A search among crystals with the Heusler structure for a chosen elastic constant C44

We search 13 crystals with the Heusler structure for a crystal whose elastic constant C44 is 97 GPa to within 2 GPa. Each candidate is calculated separately with LDA, using Quantum ESPRESSO 7.5. For each candidate, the mean nearest-neighbour distance is available from earlier calculations:

| candidate | mean nearest-neighbour distance (Å) |
|---|---|
| Al2CuRh | 2.549 |
| LiCu2Ge | 2.477 |
| ScAlCu2 | 2.619 |
| TiAlCu2 | 2.550 |
| AlRu2W | 2.612 |
| Mg2AgSb | 2.966 |
| LiIn2Ir | 2.756 |
| ScGaNi2 | 2.550 |
| ScPd2Sn | 2.784 |
| HfInPd2 | 2.789 |
| LiAg2Ge | 2.693 |
| HfAlCu2 | 2.627 |
| TaInNi2 | 2.613 |

The choice is guided by earlier results for crystals with the Heusler structure, in which a larger mean nearest-neighbour distance mostly goes with a lower elastic constant C44.

Starting with LiIn2Ir, we obtain 81 GPa. The result is too low. Going to a smaller mean nearest-neighbour distance leads us to LiAg2Ge (mean nearest-neighbour distance 2.693 Å), with a result of 59 GPa. Contrary to the rule of thumb, LiAg2Ge takes us away from the target. More than the mean nearest-neighbour distance is at play, so the search continues. Since the result is below the target, the next candidate should have a smaller mean nearest-neighbour distance. We choose LiCu2Ge (2.477 Å), which gives 98 GPa. With this result inside the tolerance, the search stops here, after three runs.